Take SrCu5 (P6/mmm). We change its biaxial strain in the (0001) plane until the mean nearest-neighbour distance is 2.570 Å, within 0.001 Å. The calculations are AM05, done in SIESTA 5.4.2. There are runs at 0, +1.5, +3 and +4.5 %. Those are the only settings we can use.

We start at 0 %. The result is 2.565 Å. Right now we are too low. From physics, stretching a crystal usually moves its atoms apart. So the next run should use +1.5 %. That run gives 2.571 Å. This is close enough to 2.570 Å. We are done, after two runs.